Goal: a density of 7.93 g/cm³ (within 0.01 g/cm³) for Mn3CoNi4 (Cmmm), reached by changing the biaxial strain in the (001) plane. Calculations were done with PBE in VASP. The possible settings were -1.6, -0.8, 0, +0.8 and +1.6 %, and runs were restricted to these.

At 0 %, the first calculation gave 7.97 g/cm³. Because stretching a crystal usually lowers its density and the last result was too high, the next setting followed directly: +1.6 %. Its run gave 7.81 g/cm³.

With the target between the runs at 0 % and +1.6 %, we chose +0.8 % from the range between them. The result was 7.90 g/cm³. The search ended without a match. The target of 7.93 g/cm³ lay between the results for 0 % and +0.8 %, which are adjacent settings, yet both missed the tolerance. +0.8 % came closest at 7.90 g/cm³. Linear interpolation put the target at about +0.46 %.